This section describes how I searched for the pressure at which the density of GaN (zinc blende) equals 6.89 g/cm³ within 0.04 g/cm³, with calculations at the PBEsol level in the unnamed plane-wave code. Only -2, -1, 0, 0.9, 2.1, 9, 15, 22.5 and 30 GPa can be used as settings.

At 22.5 GPa, the first calculation yields 6.73 g/cm³.
The value so far is too low. Since pressure raises the density, I moved to 30 GPa, which gave 6.90 g/cm³.
This is within the tolerance of the target, so I stopped the search here.